Which of 14 crystals of four elements has an elastic constant C33 of 124.23 GPa, within 10.00 GPa? We calculate the elastic constant C33 for one candidate at a time with MACE-MPA-0+D3(BJ) in MACE.

The table below summarizes what earlier calculations give for the volume per atom of each candidate.

| candidate | structure | volume per atom (Å³) |
|---|---|---|
| Mg3Zn2CdO6 | P3m1 | 12.648 |
| LaIn2PO6 | P-3m1 | 14.372 |
| Y2Sc2InN5 | I4mm | 12.916 |
| Y2AlInN4 | R3m | 12.498 |
| SiGeSn2O8 | I-4 | 10.223 |
| ScNbGe2O8 | I-4m2 | 11.487 |
| Ce2CdSnO6 | R3 | 15.384 |
| Lu2GaInO6 | P-6m2 | 12.846 |
| Be2SiGeAs4 | I-4 | 19.122 |
| Sr2HfSnO6 | P4/m | 13.559 |
| Al8Te2Se3S3 | P3m1 | 24.945 |
| ZrHfGe2O8 | I-4m2 | 11.868 |
| LaIn2AsO6 | P-3m1 | 14.719 |
| ZnCd4TeSe4 | R3m | 28.803 |

Looking at earlier results for crystals of four elements, a larger volume per atom usually comes with a lower elastic constant C33. The search makes use of this. First up is ZrHfGe2O8, which gives 426.61 GPa. Since the result is above the target, the next candidate should have a larger volume per atom. We pick Al8Te2Se3S3 (24.945 Å³), which gives 28.50 GPa. Too low, so a smaller volume per atom is called for. The next choice is Be2SiGeAs4, at 19.122 Å³, and it yields 121.08 GPa. So this crystal is the one sought, found in three runs.